Among gallium-doped crystals, a crystal with a given maximum gap near the Fermi level

To find which of 11 gallium-doped crystals reaches a maximum gap near the Fermi level of 2.7 eV within 0.2 eV, calculations with PBEsol in VASP 6.6.1 are made candidate by candidate.

Earlier calculations provide the change in volume per atom for every candidate, as collected in the following table.

| candidate | crystal structure | defect | change in volume (%) |
|---|---|---|---|
| Si5PbC6 | P3m1 | Ga-doped, cell of 36 atoms | 0.63 |
| Si7Ge | Pmm2 | Ga-doped, cell of 32 atoms | 0.04 |
| MgZn2CdO4 | Amm2 | Ga-doped, cell of 32 atoms | −1.83 |
| Si3GeO8 | Pmmm | Ga-doped, cell of 48 atoms | 1.70 |
| SiCO4 | C222_1 | Ga-doped, cell of 24 atoms | 12.17 |
| MgZnO2 | P3m1 | Ga-doped, cell of 32 atoms | 0.86 |
| Si3SnO8 | C2 | Ga-doped, cell of 24 atoms | 2.41 |
| KMgF3 | cubic perovskite | Ga-doped, cell of 40 atoms | 2.68 |
| Si4SnC5 | R3m | Ga-doped, cell of 40 atoms | 0.78 |
| Si9Ge | R3m | Ga-doped, cell of 40 atoms | 0.30 |
| SiGe2SnO8 | C2/m | Ga-doped, cell of 48 atoms | −1.08 |

The choice is guided by earlier results for gallium-doped crystals: in these, a larger change in volume per atom mostly comes with a larger maximum gap near the Fermi level.

The search starts with Ga-doped Si9Ge, which gives 0.3 eV. With the result below the target, Ga-doped KMgF3 is chosen for its larger change in volume per atom of 2.68 %. It gives 4.7 eV. A straight line through the last two results puts the target at a change in volume per atom of about 1.60 %. Of those left, Ga-doped Si3GeO8 comes nearest (1.70 %), and it gives 3.7 eV. Linear estimation from the last two results suggests a change in volume per atom of about 0.72 %. Nearest among those left is Ga-doped Si4SnC5, with 0.78 %, which gives 0.8 eV. By a linear estimate from the last two results, the target corresponds to a change in volume per atom of about 1.38 %. The closest remaining candidate, Ga-doped MgZnO2 at 0.86 %, gives 1.3 eV. The search ends here without a suitable crystal. Its guiding rule, applied to the results obtained so far, points to a change in volume per atom between 0.86 % and 1.70 %, yet no remaining candidate lies in this interval. Closest was Ga-doped Si3GeO8, with 3.7 eV.